**Finding the pressure that gives TlReS4 (I4_1/amd) a target mean nearest-neighbour distance**

Calculations with PBE in VASP are used to find out at which pressure the mean nearest-neighbour distance of TlReS4 (I4_1/amd) equals 2.307 Å, to within 0.003 Å. No run can be made at settings other than 0, 1, 2 and 3 GPa.

The first run, at 0 GPa, gives 2.361 Å. The next setting follows from the fact that pressure usually brings the atoms closer together. Since the value so far is too high, the run is made at 1 GPa, and the result is 2.337 Å.

The last two results define a straight line that reaches the target at about 2.3 GPa. Since the closest setting available is 2 GPa, the next run uses it and gives 2.322 Å. A linear estimate from the last two results places the target near 3.0 GPa. The next run is therefore at 3 GPa, the closest setting available, and it gives 2.309 Å. The search is complete after four runs, because this value is within the tolerance.